We want the pressure at which Mg2SiO4 (Pnma) has a volume per atom of 10.574 Å³, to within 0.020 Å³. The runs below use PET-OMat-S in UPET 0.3.1. For this question, the choice is limited to 0, 1.5, 3, 4.5 and 6 GPa, since those are the only settings at which runs are possible.

A first calculation at 0 GPa returns 10.694 Å³. At this point the result is too high. It is known that pressure lowers the volume per atom. Following that, the next run uses 1.5 GPa, and the value there is 10.562 Å³. That meets the target within the tolerance, which ends the search after two runs. By interpolation between the runs, the value would hit 10.574 Å³ exactly at roughly 1.36 GPa.